Finding a crystal with a chosen volume per atom among crystals of space group C2/m

We have 12 crystals of space group C2/m. We want one with a volume per atom of 32.2 Å³, give or take 0.6 Å³. Each candidate is calculated in turn with PBEsol in GPAW 26.7.0. Each candidate's mean atomic mass is known in advance, as follows:

```json
[
  {"candidate": "AlBP2", "mean atomic mass (u)": 25},
  {"candidate": "BiSbTe2Se2", "mean atomic mass (u)": 124},
  {"candidate": "BiS2", "mean atomic mass (u)": 91},
  {"candidate": "VW2Si6", "mean atomic mass (u)": 65},
  {"candidate": "HfMnSi2Pb2", "mean atomic mass (u)": 117},
  {"candidate": "Ge4TeSe2S", "mean atomic mass (u)": 76},
  {"candidate": "VW2Si4Ge2", "mean atomic mass (u)": 75},
  {"candidate": "Ba2LaAg5Te6", "mean atomic mass (u)": 123},
  {"candidate": "Cd5TeSe4", "mean atomic mass (u)": 101},
  {"candidate": "Al5Ag", "mean atomic mass (u)": 40},
  {"candidate": "Ge6Te3Se2S", "mean atomic mass (u)": 84},
  {"candidate": "InAu2", "mean atomic mass (u)": 170}
]
```

Among crystals of space group C2/m, a higher mean atomic mass mostly goes with a larger volume per atom. Earlier results show this. It guides which candidate to try next.

The search begins with AlBP2, which gives 15.6 Å³. Too low. The next choice is BiSbTe2Se2, whose mean atomic mass is higher, at 124 u. Its result is 31.9 Å³. This is the crystal we wanted. No further candidates are needed.